**Searching crystals that contain tin for the desired density**

Among 9 crystals that contain tin, the one with a density of 6.72 g/cm³, within 0.10 g/cm³, was sought by calculating one candidate after another with PBE+D3(BJ) in the unnamed code. For every candidate, the table below gives the mean atomic mass, which was known beforehand.

| candidate | structure | mean atomic mass (u) |
|---|---|---|
| TiSn2SeS5 | P3m1 | 58.28 |
| PtSnSe2S2 | C2/m | 89.31 |
| ReSnSe2S2 | P3m1 | 87.83 |
| TaSnSe4 | P2/m | 102.59 |
| Zn3Sn5O8 | P4mm | 57.36 |
| HfSnSe4 | P-3m1 | 102.18 |
| TaMo2SnSe3S5 | P3m1 | 74.06 |
| SnBr2F2 | Cmmm | 63.30 |
| MoSn3S8 | P-6m2 | 59.05 |

For crystals that contain tin, previous results indicate that the density is mostly higher when the mean atomic mass is higher, and the search made use of this.

PtSnSe2S2 is taken first, and its density comes to 6.59 g/cm³. Since the result lies below the target, the next candidate has a higher mean atomic mass. It is HfSnSe4, at 102.18 u, and it gives 6.77 g/cm³. The value is close enough to 6.72 g/cm³ to identify this crystal as the one sought, after two runs.